At which biaxial strain in the (111) plane does YPtBi (half-Heusler) have a maximum zone-centre phonon frequency without LO shift of 190.83 cm⁻¹? Tolerance 0.90 cm⁻¹. Runs use LDA in SIESTA. Settings are limited to -4.5, -3, -1.5 and 0 %. Other values cannot be run.

Run 1, at 0 %, gives 171.81 cm⁻¹.

The first run used the setting at one end of the range. Its value was too low. Only settings on one side are left, so −3 % is next. It gives 184.81 cm⁻¹.

A line through the last two points hits the target near −4.4 %. Closest option is −4.5 %. Got 190.80 cm⁻¹.

Result at −4.5 % is 190.80 cm⁻¹. That meets 190.83 cm⁻¹. Stopping here.